A screen of crystals that contain copper for a given band gap

We look for a band gap of 1.59 eV, within 0.10 eV, among 11 crystals that contain copper. Each candidate is calculated separately. The method is HSE06, the program VASP 6.6.1. Before these calculations, all structures had been relaxed with r2SCAN.

Each candidate's mean atomic mass is known in advance. It is listed below.

```json
[
  {"candidate": "Cu2HgSiO4", "structure": "Pmn2_1", "mean atomic mass (u)": 52.47},
  {"candidate": "CaCu2GeTe4", "structure": "I-4", "mean atomic mass (u)": 93.77},
  {"candidate": "Cu3N", "structure": "ReO3 type", "mean atomic mass (u)": 51.16},
  {"candidate": "CuWS4", "structure": "P-1", "mean atomic mass (u)": 62.60},
  {"candidate": "Sr2CuTeO6", "structure": "I4/m", "mean atomic mass (u)": 46.24},
  {"candidate": "Cu3Bi", "structure": "Pmmn", "mean atomic mass (u)": 99.90},
  {"candidate": "Ga2CuAgSe4", "structure": "I-4", "mean atomic mass (u)": 78.34},
  {"candidate": "CuAg2PS4", "structure": "I-4", "mean atomic mass (u)": 54.81},
  {"candidate": "CuAgHgGeSe4", "structure": "Ama2", "mean atomic mass (u)": 95.06},
  {"candidate": "Cu5PdSn2", "structure": "Pmm2", "mean atomic mass (u)": 82.70},
  {"candidate": "HfZnCu2Se4", "structure": "I-42m", "mean atomic mass (u)": 85.86}
]
```

Earlier results for crystals that contain copper show a pattern. Those with a higher mean atomic mass mostly have a smaller band gap. We use this to choose the next candidate.

The first candidate is CuAgHgGeSe4. Its band gap comes out as 0.00 eV.

This is too low. So we pick a crystal with a lower mean atomic mass: CuWS4, with 62.60 u. It gives 0.00 eV.

The value is below the target. Next comes Sr2CuTeO6, whose mean atomic mass is lower at 46.24 u. The result is 3.03 eV.

A linear estimate through the two most recent results gives a mean atomic mass of about 54.02 u. Of the candidates still available, CuAg2PS4 lies nearest at 54.81 u, and its result is 2.38 eV.

No crystal was found. The wanted mean atomic mass lies between 54.81 u and 62.60 u, judging by the results and the rule that guided the search. The untried candidates all fall outside this range. The closest was CuAg2PS4, with 2.38 eV.